Adjusting the volume per atom of KLaHfTiO6 (F-43m) by varying the pressure

We wish to determine the pressure that brings the volume per atom of KLaHfTiO6 (F-43m) to 11.96 Å³, to within 0.03 Å³. The calculations are made in VASP with PBEsol. It should be kept in mind that runs are possible at 0, 3, 6, 9 and 12 GPa and at no other settings.

At 9 GPa, the calculated value is 12.10 Å³.

Our result is too high, and we use what is known to decide the next step. As pressure lowers the volume per atom, the appropriate setting is 12 GPa. With it we obtain 11.95 Å³.

This is within the tolerance of the target, so the search ends here after two runs.